The aim is to find which of 12 crystals that contain sodium has a band gap of 1.216 eV, within 0.200 eV. The band gap is calculated with PBEsol in GPAW 26.7.0, one candidate at a time. Structural relaxation was carried out in advance with PBE, and the values were calculated for those structures.

The mean atomic mass is already known for each candidate and is listed in the following table.

| candidate | structure | mean atomic mass (u) |
|---|---|---|
| NaCrP2S7 | C2 | 32.9 |
| Na2LiBiO4 | P-6m2 | 40.7 |
| KNaP2O6 | R3 | 22.0 |
| KNaH2S2 | Pm | 21.4 |
| Na2SO4 | Fddd | 20.3 |
| KNaPbP2 | P-4m2 | 66.2 |
| NaCrTeS4 | P2/m | 47.3 |
| NaBiS2 | Fdd2 | 74.0 |
| NaLiNbVS6 | R3 | 36.6 |
| BaNaGa3P4 | P-43m | 54.8 |
| NaZrTiBiO6 | Cm | 46.7 |
| Na2HgSI | P4/mmm | 81.1 |

Among crystals that contain sodium, a higher mean atomic mass has mostly gone together with a smaller band gap in earlier results, and the search uses this as a guide.

The first calculation, for BaNaGa3P4, yields a band gap of 0.000 eV. The result lies below the target, so the next choice is Na2LiBiO4, with a lower mean atomic mass of 40.7 u. This gives 0.000 eV. The value is below the target. The next candidate therefore has a lower mean atomic mass: KNaP2O6, at 22.0 u, gives 4.428 eV. A straight line through the last two results puts the target at a mean atomic mass of about 35.6 u. Of the candidates left, NaLiNbVS6 (36.6 u) comes nearest, and it gave 0.674 eV. Joining the last two results with a straight line points to a mean atomic mass of about 34.5 u. Among those still untried, NaCrP2S7 (32.9 u) is nearest, and its result is 1.084 eV. This crystal meets the requirement, and the search is complete after five runs.